## Searching among crystals of space group R3m that contain phosphorus for a chosen minimum direct gap

Which of 13 crystals of space group R3m that contain phosphorus has a minimum direct gap of 1.09 eV, within 0.03 eV? To answer this, the minimum direct gap of one candidate after another is calculated with PBEsol in Quantum ESPRESSO. The table below gives the formation energy of each candidate, taken from earlier calculations.

| candidate | formation energy (eV/atom) |
|---|---|
| Al4GaAs2P3 | -0.489 |
| Al4InAs3P2 | -0.407 |
| Al4Ga3As2P5 | -0.470 |
| Al2Ga5As6P | -0.363 |
| Ga4In3P7 | -0.287 |
| AlGa3InP5 | -0.379 |
| AlGa6As4P3 | -0.359 |
| Al3Ga2As2P3 | -0.449 |
| Al3B2As2P3 | -0.188 |
| InSiP | -0.082 |
| Ga3InP4 | -0.330 |
| Ga3In4AsP6 | -0.245 |
| Ga5As3P2 | -0.341 |

Earlier results for crystals of space group R3m that contain phosphorus show that those with a higher formation energy mostly have a smaller minimum direct gap. This trend guides the choice of the next candidate.

The first candidate is Al2Ga5As6P, and its minimum direct gap comes out as 0.78 eV. Since the last result is too low, Al3Ga2As2P3 is chosen next for its lower formation energy of -0.449 eV/atom. The calculation gives 1.27 eV. A straight line through the last two results puts the target at a formation energy of about -0.417 eV/atom. Of the candidates left, Al4InAs3P2 (-0.407 eV/atom) comes nearest, and it gave 1.10 eV. Its result matches the target of 1.09 eV within the tolerance, so the search stops after three runs with this crystal.